We search for the biaxial strain in the (001) plane that brings the volume per atom of TiTaSn2O6 (Pmm2) to 13.07 Å³. The tolerance is 0.01 Å³. All runs use r2SCAN in VASP 6.6.1. The settings available for runs are -1, 0, +1 and +2 %, and no others.

A run at 0 % comes first. It gives 13.12 Å³. So far the result is too high. Since stretching a crystal usually gives it more volume, the next run uses −1 %. The result is 13.07 Å³. The result lies within the tolerance. No further runs are needed.